We search 15 crystals that contain titanium for one with a formation energy of -0.5409 eV/atom, within 0.1000 eV/atom. Each candidate is calculated in turn with PBE in VASP 6.6.1. Here are the mean nearest-neighbour distances of the candidates, from calculations done before.

```
candidate           mean nearest-neighbour distance (Å)
LiTiPt2 (Heusler)                                2.6664
TiCo2Hg (Heusler)                                2.6271
Ca3Ti2SnO9 (Cm)                                  1.9903
Ti4TaAlGa4 (C2/m)                                2.7963
ZrTi3S5O3 (Amm2)                                 2.0827
TiAl2Cu (P4/mmm)                                 2.6520
LuTi5 (P6/mmm)                                   2.7725
Ti3Nb2VN6 (Amm2)                                 2.1276
CaTi2PbTeO5 (Amm2)                               2.0592
Ti2HgO2 (P4mm)                                   2.1627
TiSnPb2O6 (I4/m)                                 2.1253
HfTiCN (R3m)                                     2.2076
TiSiO4 (C222_1)                                  1.6895
HfTiGe2O8 (I-4)                                  1.8576
Ti2VWO8 (Pmmm)                                   1.9692
```

Earlier work on crystals that contain titanium shows that their formation energies mostly grow with their mean nearest-neighbour distances, so the mean nearest-neighbour distance of a candidate is a fair guide to its formation energy.

1. For Ti2HgO2, the first candidate, the formation energy is -1.5857 eV/atom.
2. The result is below the target. Next is TiCo2Hg, with a larger mean nearest-neighbour distance of 2.6271 Å, which gives 0.0006 eV/atom.
3. Since the value is too high, we move to HfTiCN, which has a smaller mean nearest-neighbour distance (2.2076 Å). The result is -1.3620 eV/atom.

The search ends here without a match. Going by the results so far and the rule that guided the search, the crystal we want should have a mean nearest-neighbour distance between 2.2076 Å and 2.6271 Å, but none of the candidates we have not yet tried falls in that range. The closest result was that of TiCo2Hg, at 0.0006 eV/atom.